Which of 9 films with (111) faces has a work function of 5.315 eV, within 0.100 eV? We calculate the work function for one candidate at a time, with PBE in VASP. Earlier calculations have already provided the mean nearest-neighbour distance of every candidate:

| candidate | crystal structure | film | mean nearest-neighbour distance (Å) |
|---|---|---|---|
| YIn3(111) | Cu3Au type | 5.4 Å | 3.06 |
| W(111) | bcc | 10.9 Å | 2.61 |
| Pd3Sn(111) | Cu3Au type | 9.3 Å | 2.82 |
| Sn(111) | fcc | 8.4 Å | 3.21 |
| K(111) | bcc | 12.1 Å | 4.46 |
| Mo(111) | bcc | 5.5 Å | 2.53 |
| LiPd3(111) | Cu3Au type | 9.0 Å | 2.72 |
| Sr6CaLa(111) | – | 14 Å, La at the surface | 4.00 |
| Ni2Cu3Pt(111) | – | 13 Å, Pt at the surface | 2.37 |

Earlier results for films with (111) faces show that those with a larger mean nearest-neighbour distance mostly have a smaller work function. This guides the choice. YIn3(111) comes first and gives 3.499 eV. This is too low, so next is a crystal with a smaller mean nearest-neighbour distance: Ni2Cu3Pt(111), with 2.37 Å. It gives 5.543 eV. A linear estimate from the last two results places the target near a mean nearest-neighbour distance of 2.45 Å. The closest remaining candidate is Mo(111), at 2.53 Å, which gives 3.983 eV. The search has ended without a match. The results so far and the search rule put the wanted mean nearest-neighbour distance between 2.37 Å and 2.53 Å, but no untried candidate falls in that range. The closest result came from Ni2Cu3Pt(111), with 5.543 eV.